I searched for the biaxial strain in the (001) plane at which the calculated density of SnO (P4/nmm) equals 6.513 g/cm³ within 0.020 g/cm³. All runs used PBE+D3(BJ) in VASP. Only a fixed set of settings could be run, namely -2.4, -1.2, 0, +1.2 and +2.4 %.

I began at -2.4 %, which gave 6.622 g/cm³. The last result was too high, and because stretching a crystal usually lowers its density, the following run used 0 %. It returned 6.397 g/cm³. According to a linear estimate, the target lies at about -1.2 %. The run at -1.2 %, as close to this as the settings allow, gave 6.509 g/cm³. Since this value lies within the tolerance, no further runs were needed, and the search took three runs in total.